The question is at which biaxial strain in its plane the ionisation energy of PbIF (single layer) reaches 6.954 eV, within 0.008 eV. It is answered by r2SCAN calculations in VASP. All structures had been relaxed beforehand, with PBE. No settings other than -1.5, -0.75, 0, +0.75 and +1.5 % are accessible for the runs.

A first run at 0 % gives 6.881 eV. Too low a value is found, but one run does not show the direction. A second run at −1.5 % gives 6.796 eV. From a straight line through the last two results, the target is expected near +1.29 %. The run is made at +1.5 % and gives 6.950 eV. This result is accepted, as it falls within the tolerance of the target. The search required three runs.